Using VASP 6.6.1 with r2SCAN+D3(BJ), runs for NbReSe2S2 (P-6m2) at different values of strain along [1-100] under uniaxial stress are made until the transverse strain comes within 0.060 % of −0.567 %. Available settings for the runs: -2, -1, +1 and +2 %, and no others.

Starting point −2 % yields 0.714 %. Result too high at this point. It is known that a crystal that is stretched in one direction usually shrinks across it. Following that, −1 % was tried and gave 0.369 %. Fitting a straight line to the last pair of runs points to about +1.7 %. At +2 %, the nearest setting on offer, the result is −0.549 %. This meets the tolerance. Search finished.